# Exercise: setting the strain normal to the plane of GaCuTe2 (I-42d) by changing the biaxial strain in the (001) plane

At which biaxial strain in the (001) plane does the strain normal to the plane of GaCuTe2 (I-42d) reach 1.356 %, within 0.200 %? We answer this with PET-OMAD-S calculations in UPET. The available runs cover -1.6, -0.8, +0.8 and +1.6 %, and no other settings.

Our first run is at +0.8 %. The result is -0.988 %. At this point the result is too low, and a crystal that is stretched in a plane usually gets thinner across it. The search therefore continues with -1.6 %, which yields 1.933 %. Drawing a straight line through the last two results, we expect the target at about -1.13 %. We run at the closest available setting, -0.8 %, and get 0.977 %. The search ends without a match. The target of 1.356 % lies between the results for -1.6 % and -0.8 %, which are neighbours among the available settings, and both miss the tolerance. Of the two, -0.8 % comes closest with 0.977 %. Drawing a straight line between them puts the target at about -1.12 %.

All runs so far are summarised below, listed in the order in which they were made.

| strain (%) | normal strain (%) |
|---|---|
| 0.8 | -0.988 |
| -1.6 | 1.933 |
| -0.8 | 0.977 |